Finding the strain along [001] under uniaxial stress that gives InTe (rock salt) a desired maximum zone-centre phonon frequency without LO shift

The question addressed here is at which strain along [001] under uniaxial stress the maximum zone-centre phonon frequency without LO shift of InTe (rock salt) reaches 88.55 cm⁻¹, within 2.00 cm⁻¹, and it is answered by PBE calculations in GPAW. Calculations are available only at -3, -2, -1 and 0 %, so the answer can be given only in terms of these settings.

At -3 %, the initial run produces 112.21 cm⁻¹. The opening run used a setting at the limit of the range, and its value turned out to be too high. This left only one side of the range open, so the search moved on to -1 %, where the value was 89.30 cm⁻¹. With this value inside the tolerance, the search is complete, having taken two runs in total.